Finding the strain along [001] under uniaxial stress that gives MgSiO3 (C2/c) the wanted minimum direct gap

This page tracks a search: what strain along [001] under uniaxial stress brings the minimum direct gap of MgSiO3 (C2/c) to 5.295 eV, to within 0.006 eV? The calculations use SCAN in VASP. We relax the crystal structures with PBE before these calculations. We pick the answer from -2, -1, 0, +1 and +2 %, because those are the only settings we can run.

We start at 0 % and get 5.237 eV. This is too low, and one run does not show which way to go, so we try +2 % next. It gives 5.165 eV.

A straight line through the last two runs reaches the target at about -1.6 %. The nearest available setting is -2 %, which gives 5.295 eV. This lies within the tolerance, so the search stops here after three runs.